The task is to find which of 14 crystals of space group P3m1 has a maximum zone-centre phonon frequency without LO shift of 583 cm⁻¹, within 20 cm⁻¹. The maximum zone-centre phonon frequency without LO shift is calculated with SevenNet-0+D3(BJ) in SevenNet, one candidate at a time. Previous calculations provide the volume per atom for all candidates. They are shown in the table that follows.

```
candidate    volume per atom (Å³)
Zn4TeSe3                     24.1
CdHg2Se3                     29.3
AlInAsP                      24.1
Bi4Sb2Te5Se                  32.3
LaLuO3                       14.4
W2Mo2TeSe7                   20.7
Mg2Cd2TeSe3                  28.9
LaScO3                       13.8
ZrTiSe2S2                    20.9
Ga2Tl2TeSe3                  29.0
W4Te3S5                      19.9
Ga7InS8                      21.9
MgZn2CdO4                    13.1
W2Te2SeS                     21.5
```

In earlier results for crystals of space group P3m1, the crystals whose volume per atom is larger mostly have a maximum zone-centre phonon frequency without LO shift that is lower. This trend guides the choice. The search starts with W2Mo2TeSe7. Its maximum zone-centre phonon frequency without LO shift is 341 cm⁻¹. Since the value is too low, the next candidate is MgZn2CdO4, with a smaller volume per atom of 13.1 Å³. Its result is 589 cm⁻¹. With this, the crystal that matches the target of 583 cm⁻¹ has been found.